Which of these 13 crystals of three elements has a longitudinal speed of sound of 3.74 km/s, within 0.10 km/s? I answered this with MACE-MPA-0 calculations in MACE 0.3.16, one candidate after another.

From earlier calculations I already have the mean nearest-neighbour distance for every candidate, listed below.

```
candidate  structure  mean nearest-neighbour distance (Å)
YNi4Cu          Cmmm                                 2.50
AgTeSe2       I4/mmm                                 2.85
W2MoN3          Amm2                                 2.16
MnFeNi6       P4/mmm                                 2.50
TiTaCo2       P4/mmm                                 2.62
CuPdSn2        P-3m1                                 2.70
Si3Se2O4          C2                                 1.78
CoIrSi4         R-3m                                 2.34
Mg3Zn5Te8         Pm                                 2.71
NbBS4       I4_1/amd                                 2.02
CrInO3        Pna2_1                                 2.05
CoRuSi4         C2/m                                 2.33
SiSnSe4         Fmm2                                 2.39
```

In earlier results for crystals of three elements, the mean nearest-neighbour distance and the longitudinal speed of sound mostly move in opposite directions, with a larger mean nearest-neighbour distance usually meaning a lower longitudinal speed of sound. This guides my choice. My first calculation is for YNi4Cu. The result is 5.42 km/s. To bring the value down I go to a larger mean nearest-neighbour distance: Mg3Zn5Te8 at 2.71 Å gives 3.74 km/s. The result is close enough to 3.74 km/s, which makes this the crystal I was after.